### Adjusting pressure to reach a chosen density in ZrHf2Se4S2 (Cm)

I wanted to find the pressure at which the density of ZrHf2Se4S2 (Cm) reaches 7.2 g/cm³, within 0.1 g/cm³, using r2SCAN+D3(BJ) calculations in VASP. Only the settings 0, 2, 4 and 8 GPa are open to me for calculations.

At 2 GPa, the first result was 6.6 g/cm³.

At this point the result is too low. I know that pressure raises the density, so the next setting to try is 4 GPa. It gave 6.9 g/cm³.

The direction was right, the step too small. At 8 GPa I obtained 7.3 g/cm³.

The result lies within the tolerance of the target, so no further runs are needed.

By interpolation between the runs, the value would equal 7.2 g/cm³ at about 7.00 GPa.

For reference, I collect every run from this section below, in the order they were carried out.

| pressure (GPa) | density (g/cm³) |
|---|---|
| 2 | 6.6 |
| 4 | 6.9 |
| 8 | 7.3 |